Which of 8 crystals that contain selenium has a minimum direct gap of 2.613 eV, within 0.060 eV? The minimum direct gap is calculated with PBE in FLEUR, one candidate at a time. A separate relaxation with LDA gave the crystal structures used here. Each candidate is listed below with its known mean atomic mass.

| candidate | structure | mean atomic mass (u) |
|---|---|---|
| Cd3Te2Se | P3m1 | 111.90 |
| K2Se | antifluorite | 52.39 |
| PbSe | rock salt | 143.09 |
| Cd2SeS | R3m | 83.96 |
| ZrHfSe4 | P-4m2 | 97.60 |
| GeSe | R3m | 75.80 |
| Zn4SeS3 | P3m1 | 54.58 |
| Pb3TeSeS | P3m1 | 143.37 |

In earlier results for crystals that contain selenium, the mean atomic mass and the minimum direct gap mostly move in opposite directions. A higher mean atomic mass thus points to a smaller minimum direct gap. This guides the choice.

1. The first candidate is ZrHfSe4. Its minimum direct gap comes out at 0.313 eV.
2. This lies below the target. We therefore try K2Se, whose mean atomic mass is lower, at 52.39 u. Its result is 2.600 eV.

This is the crystal that was sought.